## Control of the density of SrMnSn (P4/nmm) by pressure

At which pressure does the density of SrMnSn (P4/nmm) reach 5.01 g/cm³, within 0.01 g/cm³? We answer this with GAM calculations in VASP. Calculations are available only at 0, 0.5, 1, 1.5 and 2 GPa.

A first calculation at 0 GPa yields 4.86 g/cm³. With the value too low, the next step follows from physics: pressure raises the density. Hence 1 GPa, giving 5.01 g/cm³. This is within tolerance of the target, and no further runs are needed.